### Screening crystals of space group R3m for a crystal with a given mean nearest-neighbour distance

This section identifies a crystal among 9 crystals of space group R3m whose mean nearest-neighbour distance equals 1.97 Å within 0.01 Å. Each candidate is calculated in turn with BLYP+D3(BJ) in SIESTA.

For every candidate, the mean atomic mass is already known and appears in the table below.

```
candidate   mean atomic mass (u)
AlGa3TlN5                     51
GaInSe2                       86
Ga4Se3S                       68
AlGa3TlSb5                   105
Ga7Sb4P3                      76
BeSnAs2                       69
AlGa3TlP5                     60
In2SeS                        85
AlGa3TlAs5                    82
```

The choice follows a trend from earlier results: among crystals of space group R3m, a higher mean atomic mass mostly comes with a larger mean nearest-neighbour distance.

The first candidate is AlGa3TlAs5, whose mean nearest-neighbour distance comes out at 2.49 Å. To bring the value down, we move to AlGa3TlN5, which has a lower mean atomic mass (51 u). Its result is 1.97 Å. This crystal is therefore the one we look for, and the search ends.